We looked for a crystal with a volume per atom of 23.04 Å³, within 0.40 Å³, among 14 crystals that contain tin. Each candidate was calculated in turn with PBE+D3(BJ) in the unnamed code.

Before the search, the mean atomic mass of every candidate was available. These values are listed in the table that follows.

| candidate | mean atomic mass (u) |
|---|---|
| HfSnTe4 (P-3m1) | 135 |
| ZrTiSnSe6 (Cm) | 81 |
| Sn2SeS3 (P-3m1) | 69 |
| TiVSnS6 (Cm) | 46 |
| SnSb2O4 (R-3m) | 61 |
| Zn3Sn5O8 (P4mm) | 57 |
| Hf3Sn3Te5SeS6 (P31m) | 100 |
| ZnHgSn2O4 (P4/nmm) | 71 |
| ZrSnS4 (P-3m1) | 56 |
| NbSnSeS3 (P3m1) | 64 |
| Ge3SnS8 (I-42m) | 49 |
| WSnSeS3 (P3m1) | 80 |
| CdCuSn2O4 (P4mm) | 60 |
| Hf3Sn3TeSe5S6 (P31m) | 89 |

The selection was guided by earlier results for crystals that contain tin, in which the volume per atom was mostly larger where the mean atomic mass was higher.

For Zn3Sn5O8, the first candidate, the volume per atom was 16.96 Å³. Too low a value led to Hf3Sn3TeSe5S6, whose mean atomic mass of 89 u was higher. The calculation gave 24.18 Å³. A linear estimate from the last two results placed the target near a mean atomic mass of 84 u. The closest remaining candidate was ZrTiSnSe6, with 81 u, which gave 23.75 Å³. A straight line through the last two results put the target at a mean atomic mass of about 68 u. Of the candidates left, Sn2SeS3 came nearest, at 69 u, and it gave 23.35 Å³. It was thus the crystal that had been looked for, with a result matching the target of 23.04 Å³.